Effect of pressure on the volume per atom of TaNbAl4Ni2 (Cm)

The pressure at which TaNbAl4Ni2 (Cm) attains a volume per atom of 14.944 Å³, within 0.050 Å³, is sought through calculations with RPBE in SIESTA 5.4.2. Values exist only at 0, 2.5, 5, 7.5 and 10 GPa, with no intermediate settings.

The first run, at 0 GPa, gives 15.065 Å³. With the current value too high, the search moves to 2.5 GPa, because pressure lowers the volume per atom. This setting gives 14.801 Å³. The target of 14.944 Å³ falls between the results of the neighbouring settings 0 GPa and 2.5 GPa, and the search ends without a setting that meets it. Linear interpolation suggests about 1.1 GPa. Of the two, 0 GPa is closer, with 15.065 Å³.